**The strain along [0001] under uniaxial stress at which ZnS (P6_3mc) attains a chosen uniaxial stress**

We ask at which strain along [0001] under uniaxial stress the uniaxial stress of ZnS (P6_3mc) reaches 0.618 GPa, within 0.200 GPa, and answer this with Stillinger-Weber calculations in LAMMPS. Runs are available at -2.4, -1.2, +1.2 and +2.4 % and at no other settings.

Our first calculation was done at −1.2 %. It yields −0.804 GPa.

The value so far is too low. Since more stretching needs more tensile stress, the next run moved to +1.2 %, which gave 0.756 GPa. That result lies within the tolerance, and no further runs were needed. The search took two runs in total.